**Matching a desired maximum zone-centre phonon frequency without LO shift within crystals that contain platinum**

A maximum zone-centre phonon frequency without LO shift of 499 cm⁻¹, within 10 cm⁻¹, was sought among 13 crystals that contain platinum by calculating one candidate at a time with r2SCAN+rVV10 in the unnamed plane-wave code. Earlier calculations have provided the volume per atom for each candidate. These values are given below.

```
candidate          volume per atom (Å³)
Pt2TeSe2S (P3m1)                 21.500
PtSnSeS3 (P3m1)                  21.860
NbPt3S8 (P-3m1)                  19.619
PtSnS4 (P-3m1)                   20.958
PtMoTe4 (P-6m2)                  25.910
ZrPtSe4 (P2/m)                   23.499
Be2PtRu (P4/mmm)                 10.849
Al3NiPt (P3m1)                   14.693
Pt2TeSeS2 (P3m1)                 20.834
TiPtSi (Pnma)                    14.639
PtSnTe4 (P-3m1)                  28.074
PtTe2 (CdI2 type)                24.891
Pt2SnS6 (P-3m1)                  20.143
```

Among crystals that contain platinum, a larger volume per atom has been found in earlier results to go mostly with a lower maximum zone-centre phonon frequency without LO shift, and the choice of candidates was guided accordingly.

The calculation for PtTe2, taken first, gave 170 cm⁻¹. This result is too low, so a candidate with a smaller volume per atom was taken next: Be2PtRu, with a volume per atom of 10.849 Å³. It gave 502 cm⁻¹. This crystal is thus the one that was looked for, and no further candidates were calculated.